We look for the biaxial strain in the (001) plane that brings the volume per atom of Fe3CoNi7Pd (Pmm2) to 10.93 Å³, within 0.01 Å³, using PBEsol calculations in VASP 6.6.1. The accessible settings are limited to -0.75, 0, +0.75 and +1.5 %.

First run: 0 %, giving 11.00 Å³.
−0.75 % is chosen next, because the value is too high and stretching a crystal usually gives it more volume. It gives 10.93 Å³.
The target 10.93 Å³ is met within the tolerance, and the search ends.